# Finding the share of Se replaced by S at which TaCu3Se4 (P-43m) reaches a target maximum zone-centre vibration frequency

Calculations with PBEsol in the unnamed code are used to find the share of Se replaced by S at which the maximum zone-centre vibration frequency of TaCu3Se4 (P-43m) equals 402 cm⁻¹ to within 2 cm⁻¹. Only the settings 0, 25, 50, 75 and 100 % were available for the runs.

First, 100 % is tried, giving 415 cm⁻¹. A value that is too high at an end of the range leaves just one direction to go. So the search moves to 50 %. This run gives 407 cm⁻¹. The last two runs, joined by a straight line, place the target at about 19 %. At 25 %, the nearest setting to that, the result is 402 cm⁻¹. Here the tolerance is met, and the search stops after three runs in total.